### Finding the biaxial strain in the (100) plane that gives La4Y2O9 (C2/m) a chosen minimum direct gap

We look for the biaxial strain in the (100) plane at which the minimum direct gap of La4Y2O9 (C2/m) reaches 4.024 eV, within 0.005 eV, using RPBE in SIESTA. All crystal structures used here come from an earlier relaxation with r2SCAN. Only the settings -2.25, -1.5, -0.75 and 0 % are available for runs.

The first run, at −0.75 %, gives 4.059 eV. Too high so far. To find the right direction, a second run at −2.25 % is made, giving 3.988 eV.

The linear estimate from the last two runs is about −1.49 %. At −1.5 %, the nearest setting available, the result is 4.027 eV. This lies within the tolerance of the target, so the search ends after three runs.